The aim is to find the biaxial strain in the (001) plane at which Y3AlO6 (Cm) has a minimum direct gap of 3.969 eV, to within 0.010 eV. The runs use PBE in CP2K. The geometries were taken from an earlier relaxation with PBEsol. The settings available for the runs are -2.4, -1.2, 0, +1.2 and +2.4 %, and no others.

Run one is at 0 %. It gives 4.072 eV.

Too high so far. To learn which way to move, we add a run at +2.4 %, which gives 3.918 eV.

From the last two runs, a linear estimate points to +1.6 %. Rounding to the nearest available setting, we run at +1.2 % and obtain 3.972 eV.

That is within the tolerance, and the search ends after three runs.